### Reaching a chosen surface energy in HfTiNbN3 (P3m1) by adjusting thickness of a film with (11-20) faces

Calculations with r2SCAN in the unnamed plane-wave code are used to determine the thickness of a film with (11-20) faces at which the surface energy of HfTiNbN3 (P3m1) comes to 2.62 J/m², within a tolerance of 0.01 J/m². In answering it, we can draw only on calculations at 4.6, 6.2, 7.7 and 9.3 Å, the settings at which runs are possible.

We begin at 4.6 Å, where the calculation yields 2.76 J/m².

With the first setting at the end of the range giving a value that is too high, there is only one direction left in which to look. The search therefore continues with 7.7 Å, which yields 2.63 J/m².

This lies within the tolerance of the target, so the search ends here.